The aim is to find the biaxial strain in the (0001) plane at which the band gap of GaInN2 (P3m1) reaches 1.309 eV, within 0.010 eV. Calculations with HSE06@PBE in GPAW are used to answer this. Before these calculations, all structures had been relaxed using PBEsol. Because the runs were restricted to -1.2, 0, +1.2 and +2.4 %, intermediate settings are not considered here.

The first run, at 0 %, gives 1.369 eV. Too high a value after one run leaves the direction open, so -1.2 % is tried next and gives 1.374 eV.

The previous step was in the wrong direction. A run on the opposite side, at +1.2 %, yields 1.340 eV. Drawing a straight line through the two most recent results puts the target near +3.4 %. The closest setting that can be used, +2.4 %, yields 1.289 eV. The target 1.309 eV falls between the results for +1.2 % and +2.4 %, which are adjacent settings. Both miss the tolerance. Closest: +2.4 %, at 1.289 eV. A straight line between the two results crosses the target near +1.9 %.